## GaTe (P6_3/mmc): finding the right number of layers for a target minimum direct gap

What number of layers puts the minimum direct gap of GaTe (P6_3/mmc) at 1.031 eV? Within 0.050 eV is good enough. We try settings one by one with PBE+D3 in CP2K. One thing to know: the crystal structures came from an earlier relaxation with PBE+D3(BJ). We can't pick any setting we like. We can run at 1, 2, 3 and 4 layers, and only there.

Start with 4 layers. It comes out at 0.919 eV. The first run used the extreme setting. Its value came out too low. That leaves one direction. We try 3 layers and get 1.065 eV. That is within the tolerance. We stop here.